Which of 12 crystals that contain titanium has a degree of spin polarisation near the Fermi level of 11.0 %, within 2.0 %? We calculate the degree of spin polarisation near the Fermi level for one candidate at a time, with PBEsol in GPAW.

For each candidate, the table shows its known mean atomic mass.

| candidate | structure | mean atomic mass (u) |
|---|---|---|
| Sr2TiCrTe6 | P-3m1 | 104.07 |
| HfTiCr2N2 | Pm | 59.73 |
| KZr2TiO6 | Amm2 | 36.54 |
| TiFeCoNi | Pmm2 | 55.33 |
| Li4TiH4 | I4/m | 8.85 |
| Ti3V3Si2Ge | P-6 | 47.25 |
| TiSnPbC | Pmm2 | 96.45 |
| TiCo2Pt2Ge | P-6m2 | 104.75 |
| Ti2Te2O | P-6m2 | 73.39 |
| TiCo3 | Cu3Au type | 56.17 |
| TiTaAl3Co | Amm2 | 61.45 |
| TiCr3N4 | Pm-3m | 32.49 |

The choice follows a trend seen in earlier results for crystals that contain titanium. In these crystals, the degree of spin polarisation near the Fermi level mostly falls as the mean atomic mass rises. A higher mean atomic mass usually means a lower degree of spin polarisation near the Fermi level.

We start with Ti3V3Si2Ge. The result is 27.7 %. Too high. TiTaAl3Co has a higher mean atomic mass, namely 61.45 u, so it comes next. It gives 18.4 %. A linear estimate points to a mean atomic mass near 72.75 u. The nearest remaining candidate is Ti2Te2O, with 73.39 u. Its result is 14.5 %. That is too high. So the next crystal should have a higher mean atomic mass. We pick Sr2TiCrTe6, with 104.07 u. It gives 11.1 %. So the search has found its crystal. It took four runs.